Search over strain along [001] under uniaxial stress for a set maximum zone-centre phonon frequency without LO shift in SiC (zinc blende)

LDA calculations in VASP are used to find the strain along [001] under uniaxial stress that gives SiC (zinc blende) a maximum zone-centre phonon frequency without LO shift of 806 cm⁻¹. A result within 1 cm⁻¹ counts as a match. Only -2.4, -1.2, 0, +1.2 and +2.4 % can be used as settings.

The first calculation is done at 0 %. It gives 794 cm⁻¹. The result is too low. With only one point, the direction is unknown. A second run at +2.4 % gives 786 cm⁻¹. By a straight line through the last two results, the target lies at about -3.6 %. -2.4 % is the nearest setting that can be used. It gives 806 cm⁻¹. That is within the allowed distance from 806 cm⁻¹. The search is complete.